We want to find the strain along [001] under uniaxial stress that brings the band gap of TaPb2AsO6 (Amm2) to 0.438 eV, give or take 0.020 eV, using PBEsol in GPAW 26.7.0. Runs can be done at -2, -1, 0, +1 and +2 %, but not at any setting in between or beyond.

At +1 %, the first result is 0.761 eV.

We are above the target, and with only one run we cannot say which way to go. Trying 0 % gives 0.656 eV.

A straight line through the last two runs reaches the target at about -2.1 %. The nearest available setting is -2 %, which gives 0.448 eV.

That meets the target of 0.438 eV. The search is complete after three runs.